This section searches 12 crystals that contain aluminium for one whose formation energy is -0.36 eV/atom, within 0.05 eV/atom. Each candidate is calculated separately with PBE in VASP.

The table below lists the mean nearest-neighbour distance of each candidate as obtained in earlier calculations.

```
candidate,structure,mean nearest-neighbour distance (Å)
Al2In,Immm,2.9114
Al5Sb4P,R3m,2.5978
AlGaBiSb,R3m,2.7217
TiAl2PbO6,P-3m1,1.9259
AlBSbAs,P3m1,2.2558
Al4GaP5,I-4,2.3830
Al8Cu2PtRu,C2,2.5577
Al2Ga2AsP3,R3m,2.3935
YScAl2N4,Pmm2,2.1124
Al3GaIn2N6,P31m,1.9525
SrCaAl7Ge,P4mm,2.7659
MgAlCuAs2,Pmmm,2.5759
```

Previous results for crystals that contain aluminium show mean nearest-neighbour distance and formation energy rising together in most cases, those with a larger mean nearest-neighbour distance having a higher formation energy. This was used to direct the search.

The search begins with Al2Ga2AsP3, which gives -0.49 eV/atom.

The result lies below the target, so Al8Cu2PtRu, whose mean nearest-neighbour distance is larger at 2.5577 Å, is calculated next. It yields -0.38 eV/atom.

As the result lies within the tolerance, the search ended with this crystal.